The aim of this series is to determine at which pressure the lattice parameter c of MgCu2SnS4 (P-3m1) reaches 13.919 Å, within 0.002 Å. Calculations with AM05 in VASP are used to answer this. The available settings are limited to 0, 2, 4 and 6 GPa, and calculations at intermediate values are not possible.

The initial run was made at 4 GPa and produced 13.922 Å. As the value is too high and the direction of the dependence is not yet known, a second run followed at 6 GPa, with the result 13.926 Å. A straight line through the last two runs reaches the target at about 2.5 GPa. The nearest available setting is 2 GPa, which gave 13.913 Å. Although the target of 13.919 Å lies between the results of the neighbouring settings 2 GPa and 4 GPa, neither result is within the tolerance, and the search concludes here. The closest is 4 GPa, with 13.922 Å. A linear estimate between the two results puts the target near 3.3 GPa.